Effect of strain along [010] under uniaxial stress on the uniaxial stress of ZnCo3F8 (P2/m)

The target is a uniaxial stress of -3.451 GPa for ZnCo3F8 (P2/m), within 0.300 GPa. To find the strain along [010] under uniaxial stress that gives it, runs with PET-OMat-S in UPET were made. Only the following settings are available for the runs: -3, -1.5, +1.5 and +3 %.

A first run at +1.5 % results in 1.737 GPa.

So far the value is too high. Since more stretching needs more tensile stress, the next setting lies on the side that corrects this, and -3 % gives -3.389 GPa.

Since the result falls within the tolerance of the target, the search ends.